Which biaxial strain in the (0001) plane puts the volume per atom of Zn4TeSe2S (P3m1) at 24.5 Å³, within 0.1 Å³? Calculations with PET-OMat-S in UPET 0.3.1 settle it. Runs are only available at 0, +0.8, +1.6 and +2.4 %.

I started at 0 % and got 24.2 Å³. Since stretching a crystal usually gives it more volume and the value so far is too low, +0.8 % is the next setting to try. It gives 24.5 Å³. Close enough to 24.5 Å³, so that ends the search after two runs.